## Finding the right strain along [001] under uniaxial stress for the transverse strain of AgGaS2 (I-42d)

Our aim was to tune the strain along [001] under uniaxial stress until the transverse strain of AgGaS2 (I-42d) came within 0.06 % of -0.60 %. All runs were done in the unnamed code with r2SCAN. The calculations could be done at -1.5, -0.75, +0.75 and +1.5 % only.

We started at -1.5 % and got 0.59 %. Since a crystal that is stretched in one direction usually shrinks across it and our value was too high, it made sense to try +0.75 % next. That run gave -0.30 %. The linear estimate from the last two runs is about +1.51 %. We used +1.5 %, the nearest available setting, which gives -0.59 %. That lies within the tolerance of the target, so no more runs are needed.